We looked for a linear thermal expansion coefficient at 300 K of 17.4 ×10⁻⁶/K, within 0.5 ×10⁻⁶/K, among 9 crystals that contain oxygen. One candidate at a time was calculated with PET-OMAD-S in UPET 0.3.1. Previous calculations give the bulk modulus of all candidates. They are summarised in the table that follows.

| candidate | bulk modulus (GPa) |
|---|---|
| KLaO2 (R-3m) | 97.87 |
| HgAs2O6 (P-31m) | 132.20 |
| ScAlO3 (R3c) | 184.99 |
| ScNbO4 (P2/c) | 165.70 |
| LuBO3 (R-3c) | 110.24 |
| KNa3O2 (Pn-3m) | 42.91 |
| SrSb2O6 (P-31m) | 92.69 |
| Ba2ZnWO6 (Fm-3m) | 135.13 |
| LiInO2 (I4_1/amd) | 114.21 |

For crystals that contain oxygen, earlier results indicate that the linear thermal expansion coefficient at 300 K is mostly smaller where the bulk modulus is higher. The choice of candidates follows this trend.

LiInO2 was calculated first and gave a linear thermal expansion coefficient at 300 K of 3.8 ×10⁻⁶/K. The last result fell short of the target. We therefore moved to a lower bulk modulus and calculated SrSb2O6 (92.69 GPa), obtaining 5.5 ×10⁻⁶/K. To raise the result, the next candidate needed a lower bulk modulus. KNa3O2, with 42.91 GPa, gave 27.6 ×10⁻⁶/K. After three runs, no candidate met the search criterion. The values obtained, together with the selection rule, place the bulk modulus of the sought crystal between 42.91 GPa and 92.69 GPa. No remaining untested crystal has a bulk modulus in that range. The nearest value, 27.6 ×10⁻⁶/K, was obtained for KNa3O2.